Matching a required elastic constant C12 within crystals that contain aluminium

Among 11 crystals that contain aluminium, we look for one whose elastic constant C12 equals 146.8 GPa within 6.0 GPa. MACE calculates the elastic constant C12 at the MACE-MPA-0+D3(BJ) level for one candidate at a time. Earlier calculations give the mean nearest-neighbour distance of each candidate, as listed below.

```
candidate	structure	mean nearest-neighbour distance (Å)
AlIn3O6	R3	2.00
AlSiCN	P3m1	1.85
LaScAlBiO6	R3	2.04
Al6GaSb7	R3m	2.66
ScAlB2N4	P-42m	1.73
GaAlSb2	P-4m2	2.65
LuScAl2O6	R3	1.93
Sc3AlGaN5	I4mm	2.13
AlO	I4/mmm	1.91
YAlS3	R32	2.47
Al4GaAs5	I-4	2.45
```

The choice draws on earlier results for crystals that contain aluminium: where the mean nearest-neighbour distance is larger, the elastic constant C12 is mostly lower.

We start with YAlS3, which gives 72.7 GPa. Too low. The next choice is LaScAlBiO6, with a smaller mean nearest-neighbour distance of 2.04 Å, and it returns 132.5 GPa. The straight line through the two latest results hits the target near a mean nearest-neighbour distance of 1.94 Å. LuScAl2O6, at 1.93 Å, is the nearest remaining choice and returns 167.4 GPa. A straight line through the last two results puts the target at a mean nearest-neighbour distance of about 1.99 Å. The closest remaining candidate is AlIn3O6, at 2.00 Å, and it gives 147.8 GPa. That value meets the target, which identifies this crystal and ends the search.